Which of the crystals that contain scandium comes closest to the target effective hole mass

The question for this part of the work was which of 13 crystals that contain scandium reaches an effective hole mass of 0.41 mₑ, within 0.08 mₑ. We answered it with PBE calculations in GPAW, one candidate after another. For each of the candidates, the band gap is available from previous calculations, as shown below.

```
candidate   structure  band gap (eV)
ScZnAlC2        P-4m2          0.627
YScP2O8         I-4m2          4.197
Sc2Al5BN8        P3m1          2.711
ScAlGaInS6         R3          1.597
YScAl2N4         Pmm2          0.846
ScAl2N3            Cc          2.942
ScAlO3            R-3          4.436
NaScZr2O6        Amm2          3.200
ScAlGa2N4        P2/m          1.102
Y2ScAlN4       I4/mmm          0.484
ScInO3            R-3          3.111
ScInSi2O7          C2          3.512
ScAlP2           P3m1          1.670
```

For crystals that contain scandium, previous results indicate that the effective hole mass tends to be larger where the band gap is larger, and the choice of the next candidate followed this trend.

The search opened with ScAlO3, which gave 2.08 mₑ. With the value above the target, we moved to ScAlP2, whose band gap of 1.670 eV is smaller, and found 2.37 mₑ. The calculation for ScAlP2 did not follow the rule of thumb and led away from the target, so the band gap cannot be the whole story. We pressed on with the remaining candidates. With the value above the target, we moved to ScZnAlC2, whose band gap of 0.627 eV is smaller, and found 2.16 mₑ. This is too high, so we turned next to a crystal with a smaller band gap, namely Y2ScAlN4, whose band gap is 0.484 eV. It gave 0.36 mₑ. That matches the target of 0.41 mₑ, and the search was complete.